Which of the crystals that contain strontium has the wanted formation energy

This entry searches 9 crystals that contain strontium for a formation energy of −1.571 eV/atom, within 0.090 eV/atom. Each candidate is calculated in turn with PBEsol in VASP.

Known values of mean atomic mass for the candidates:

```json
[
  {"candidate": "SrPtTeO6", "structure": "P312", "mean atomic mass (u)": 56},
  {"candidate": "SrZrPd2Sb2", "structure": "R3m", "mean atomic mass (u)": 106},
  {"candidate": "Sr2HfGeO6", "structure": "Fm-3m", "mean atomic mass (u)": 52},
  {"candidate": "SrCa2CO", "structure": "P3m1", "mean atomic mass (u)": 39},
  {"candidate": "Sr2IN", "structure": "R-3m", "mean atomic mass (u)": 79},
  {"candidate": "SrTiO3", "structure": "I4/mcm", "mean atomic mass (u)": 37},
  {"candidate": "BaSr2Nb2O8", "structure": "R3m", "mean atomic mass (u)": 48},
  {"candidate": "SrPd2AsP", "structure": "I4mm", "mean atomic mass (u)": 81},
  {"candidate": "BaSrTiSnO6", "structure": "I-4", "mean atomic mass (u)": 49}
]
```

Among crystals that contain strontium, those with a higher mean atomic mass mostly have a higher formation energy. The search uses this as a guide. The first run is for Sr2IN. Its formation energy is −1.259 eV/atom. This is too high. A crystal with a lower mean atomic mass is next: SrPtTeO6, with 56 u. It gives −1.540 eV/atom. That is close enough to −1.571 eV/atom. This crystal is the one looked for.